## Which of the crystals that contain oxygen has the minimum direct gap we want

Which of these 10 crystals that contain oxygen has a minimum direct gap of 8.92 eV, within 0.20 eV? We find out by running PBE0 in VASP 6.6.1 on one candidate at a time. We take the crystal structures as relaxed beforehand with HSE06, and compute everything here on top of them.

We already know the mean atomic mass of every candidate, so we list it here:

```
candidate        mean atomic mass (u)
Zn2SiO4 (Cmmm)                     32
Ca2MgO3 (P-3m1)                    25
SiGeO4 (I-4)                       27
SiO2 (C2/m)                        20
SnSiO4 (I-4)                       35
GaCuO2 (R-3m)                      41
SiPbO4 (I-4)                       50
W3MoO12 (I4mm)                     52
SiO2 (I4_1/amd)                    20
MgZn2O3 (P-3m1)                    34
```

Among crystals that contain oxygen, a higher mean atomic mass mostly goes with a smaller minimum direct gap, judging by earlier results. That guides our choice here.

1. We try W3MoO12 first and find 2.18 eV.
2. Too low. We move to a lower mean atomic mass and take SiO2 (C2/m), whose mean atomic mass is 20 u. It gives 8.91 eV.

Here we find it: this is the crystal we are after.